**Which of the crystals of space group R3 has the wanted band gap: work so far**

Among 13 crystals of space group R3, we want one with a band gap of 1.85 eV, accepting a deviation of up to 0.20 eV. The candidates are run one by one with r2SCAN in VASP 6.6.1.

To guide the choice, the table gives the mean atomic mass of every candidate, which we already have.

| candidate | mean atomic mass (u) |
|---|---|
| ScIn5N6 | 59 |
| LaScFeBiO6 | 54 |
| LuYAl2O6 | 41 |
| Pt4Bi7Sb | 197 |
| Al2GaInS6 | 43 |
| LuScO3 | 54 |
| Co4Si3Ge | 49 |
| Ga3SbN2 | 60 |
| TiAl9Ni2Pt3 | 66 |
| LuScAlInO6 | 46 |
| ScAl2GaS6 | 36 |
| Cr4Se3S3 | 54 |
| VIn3O6 | 49 |

For crystals of space group R3, previous results suggest that the mean atomic mass and the band gap tend to move in opposite directions: a higher mean atomic mass mostly means a smaller band gap. The search makes use of this.

For the first candidate, ScIn5N6, the result is 0.92 eV. That is too low, so the next candidate should have a lower mean atomic mass. We chose ScAl2GaS6, whose mean atomic mass is 36 u, and it gives 1.86 eV. The result lies close enough to 1.85 eV, which makes this crystal the one we wanted. The search ended after two runs.